This section searches for the strain along [001] under uniaxial stress that gives AlIn2SbAs2 (Imm2) a uniaxial stress of 0.918 GPa, within 0.090 GPa, using PBE+D3 in GPAW. Runs are limited to -2, -1, +1 and +2 %, and no other setting can be chosen.

Our first setting is +1 %. The result is 0.474 GPa.
The current value is too low. Since more stretching needs more tensile stress, the next setting has to lie on the side that corrects this, which is +2 %. It gives 0.981 GPa.
The result is within the tolerance, which ends the search.
An interpolation between the runs puts the exact value of 0.918 GPa at about +1.88 %.